Problem: determine the pressure that gives CuIrAs2I2 (P2_1/c) a lattice parameter a of 6.2391 Å ± 0.0200 Å. Method: PBE+D3(BJ), as run in GPAW. The setting can take only the values 0, 2, 4 and 8 GPa, and each run uses one of these.

The first run, at 8 GPa, gives 6.1129 Å.
So far the value is too low. It is known that pressure usually shortens the lattice parameters. The search therefore moves to 4 GPa, with the result 6.2301 Å.
This agrees with the target of 6.2391 Å to within the tolerance, which ends the search after two runs.